**Maximum zone-centre phonon frequency without LO shift of Al4SbAs2P (Pm) as a function of biaxial strain in the (010) plane**

The target is a maximum zone-centre phonon frequency without LO shift of 420.64 cm⁻¹ for Al4SbAs2P (Pm), with a tolerance of 0.90 cm⁻¹. The setting varied is biaxial strain in the (010) plane, and each point is calculated with PBEsol in VASP. No settings other than -2.25, -1.5, -0.75 and 0 % can be run.

Starting from 0 % gives 414.58 cm⁻¹. Since the first run, at the extreme setting, came out too low, the search can only move in one direction. −0.75 % comes next and gives 420.83 cm⁻¹. With the result this close to 420.64 cm⁻¹, within the tolerance, no further runs are needed. The search took two runs.